# Search over pressure for a chosen density of TaVO5 (Cmmm)

This section looks for the pressure that gives TaVO5 (Cmmm) a density of 4.51 g/cm³, within 0.01 g/cm³. All runs use r2SCAN in the unnamed code. Calculations are available only at 0, 1.5, 3, 4.5 and 6 GPa.

The starting point is 0 GPa. There the value is 4.33 g/cm³. A result that is too low calls for a change of setting. The change is chosen because pressure raises the density. 1.5 GPa is taken next. It yields 4.37 g/cm³.

A straight line through the last two runs reaches the target at about 6.7 GPa. The nearest available setting is 6 GPa. It gives 4.51 g/cm³. The tolerance is met. The search took three runs in total.